## Reaching a target lattice parameter a in Ni3Sn2S2 (R-3m) by adjusting the pressure

We want to find the pressure at which Ni3Sn2S2 (R-3m) has a lattice parameter a of 5.27 Å, give or take 0.01 Å. To find it, we run PBEsol calculations in the unnamed plane-wave code. The available settings are limited to 0, 2.5, 5 and 7.5 GPa.

The first calculation is done at 0 GPa. It comes out at 5.42 Å. Our current value is too high, and pressure usually shortens the lattice parameters. The search therefore moves to 2.5 GPa, which gives 5.36 Å. The last step went the right way but not far enough, so we go on to 5 GPa. It gives 5.31 Å. From a straight line through the previous two runs, the estimate is about 7.0 GPa. The next run is at 7.5 GPa, as near to it as we can get, giving 5.27 Å. The result is close enough to the target, so we are done after four runs.